# Locating a crystal with a specified elastic constant C11 among crystals that contain aluminium

Which of the 12 crystals that contain aluminium has an elastic constant C11 of 130.16 GPa, to within 10.00 GPa? The elastic constant C11 is calculated for one candidate at a time with PET-MAD-S 1.6+D3(BJ) in UPET 0.3.1. Values of formation energy from earlier calculations are available for all candidates:

| candidate | formation energy (eV/atom) |
|---|---|
| AlGaSbP (R3m) | −0.363 |
| AlGa2N3 (P3m1) | −1.043 |
| Al2InAsP2 (P3m1) | −0.550 |
| Al2GaIn2P5 (R3m) | −0.503 |
| YSc2Al2N5 (R3m) | −1.812 |
| Al2SbAs (P-4m2) | −0.376 |
| Al4TeSeS2 (P3m1) | −0.789 |
| Al4SbAs3 (P-43m) | −0.472 |
| Al2GaBN4 (I-42m) | −1.212 |
| Al5AsN4 (I-4) | −1.222 |
| AlTlAsP (P3m1) | −0.202 |
| AlIn4Sb2P3 (R3m) | −0.279 |

Earlier results for crystals that contain aluminium show that those with a higher formation energy mostly have a lower elastic constant C11, and this guides the choice of the next candidate.

The first candidate is Al2SbAs, with a calculated elastic constant C11 of 110.02 GPa.

Too low. The next choice is Al4SbAs3, whose formation energy of −0.472 eV/atom is lower, and it yields 96.31 GPa.

This goes against expectation: Al4SbAs3 brings the value further from the target, so factors other than the formation energy play a part. The search proceeds. As the value falls short of the target, a crystal with a lower formation energy is chosen next. This is Al2GaIn2P5, at −0.503 eV/atom, and the result is 134.04 GPa.

With this result inside the tolerance, the crystal sought has been found.